### A target maximum zone-centre phonon frequency without LO shift among crystals of space group C2

This section searches 8 crystals of space group C2 for a maximum zone-centre phonon frequency without LO shift of 883.9 cm⁻¹ within 40.0 cm⁻¹. Each candidate is calculated in turn with MACE-MPA-0 in MACE.

The following table shows the volume per atom of each candidate, taken from earlier calculations.

| candidate | volume per atom (Å³) |
|---|---|
| Y3Ta2Al3O14 | 14.153 |
| In3AgAu | 23.654 |
| Li4SiCO6 | 10.632 |
| CdCu2GeSe2S2 | 22.104 |
| Na3LiAl4O8 | 12.573 |
| Cu4AgSn | 14.627 |
| Si2GeCO8 | 12.508 |
| Nb2S5 | 27.007 |

The choice follows a trend from earlier results for crystals of space group C2: where the volume per atom is larger, the maximum zone-centre phonon frequency without LO shift is mostly lower.

1. The first candidate is Nb2S5, and its maximum zone-centre phonon frequency without LO shift comes out as 393.8 cm⁻¹.
2. This is too low, so we turn to a crystal with a smaller volume per atom: CdCu2GeSe2S2, with 22.104 Å³, which gives 309.1 cm⁻¹.
3. The rule of thumb fails for CdCu2GeSe2S2, whose result moves away from the target. Other factors besides the volume per atom play a part. Since the result is too low, the next candidate has a smaller volume per atom. We choose Y3Ta2Al3O14 (14.153 Å³) and obtain 869.5 cm⁻¹.

The value lies within the tolerance, so this is the crystal in question and no further candidates need checking.